### Finding the thickness of a film with (001) faces that gives CoNi2Si6 (Immm) the surface energy we want

The question here is simple: which thickness of a film with (001) faces gives CoNi2Si6 (Immm) a surface energy of 1.715 J/m², to within 0.009 J/m²? We answer it step by step with PBEsol calculations in GPAW. Only the following settings are available for the runs: 5.7, 11.3, 17 and 22.6 Å.

The first run, at 22.6 Å, gives 1.548 J/m². As the first run was made at an end of the range and fell short, there is just one direction left to explore. Trying 11.3 Å gives 1.568 J/m². The last step went the right way but not far enough, so we go further, to 5.7 Å. This gives 1.720 J/m². This lies within the tolerance, so the search is finished after three runs.